The exercise asked which of 11 crystals of four elements had a minimum direct gap of 2.380 eV, within 0.100 eV. The minimum direct gap was calculated with PW91 in SIESTA, one candidate at a time.

The formation energy of each candidate was already known from earlier calculations and is listed below.

| candidate | structure | formation energy (eV/atom) |
|---|---|---|
| Ba2ZrSnO6 | Fm-3m | −2.96 |
| KLaHf2O6 | P4/mmm | −3.37 |
| Sc2AlBiO6 | R32 | −2.69 |
| SrCaZr2O6 | P4/mmm | −3.36 |
| AlIn2BN4 | I-4 | −0.62 |
| BaCaTi2O6 | P4/mmm | −3.28 |
| LiZnAlF6 | P312 | −3.14 |
| ZnAlTlO4 | R3m | −1.83 |
| LaAlBi2O6 | R3 | −2.13 |
| YTi2CuO6 | Pmn2_1 | −2.85 |
| Li2TaNbO6 | R3 | −2.76 |

Earlier data on crystals of four elements showed a higher formation energy mostly paired with a smaller minimum direct gap. The next candidate was chosen with this in mind.

Starting with Li2TaNbO6, we found a minimum direct gap of 3.389 eV. Since the last result was too high, a candidate with a higher formation energy was taken. For LaAlBi2O6 (−2.13 eV/atom), 2.751 eV was obtained. From the last two results, a linear estimate gave a formation energy of about −1.76 eV/atom. Of those not yet calculated, ZnAlTlO4 was nearest at −1.83 eV/atom. It gave 0.930 eV. After three runs, the search was stopped. The results gathered and the guiding rule placed the formation energy of the wanted crystal between −2.13 eV/atom and −1.83 eV/atom, but no remaining candidate had a value there. Of the crystals computed, LaAlBi2O6 came closest, with 2.751 eV.